## Which of the crystals of space group R3m that contain carbon has the transverse speed of sound we want

Here we have 12 crystals of space group R3m that contain carbon, and we want the one whose transverse speed of sound is 4.46 km/s, give or take 0.09 km/s. The transverse speed of sound of each candidate gets calculated with PET-OMat-S in UPET, one after the other. Each candidate comes with a known mean atomic mass:

\begin{tabular}{lr}
\hline
candidate & mean atomic mass (u) \\
\hline
HfMoSiC & 78.63 \\
HfSiC2 & 57.65 \\
TiWMoC2 & 70.34 \\
Si7Ge4C3 & 37.37 \\
ZrWMoC2 & 79.01 \\
TiSiC2 & 24.99 \\
Si4GeC5 & 24.50 \\
Hf2NbMoC4 & 74.23 \\
HfWMoC2 & 96.46 \\
HfTaSiC & 99.88 \\
HfMoCN & 75.11 \\
Nb3CN & 60.95 \\
\hline
\end{tabular}

We can lean on earlier results here. For crystals of space group R3m that contain carbon, a higher mean atomic mass mostly comes with a lower transverse speed of sound.

The first candidate is Si7Ge4C3, and it gives 3.70 km/s.

The result lies below the target. The next candidate therefore has a lower mean atomic mass, namely Si4GeC5 at 24.50 u, and gives 6.79 km/s.

The value is too high. A crystal with a higher mean atomic mass is taken next, TiSiC2 (24.99 u), and gives 4.44 km/s.

So the search ends at TiSiC2, with 4.44 km/s, after three runs.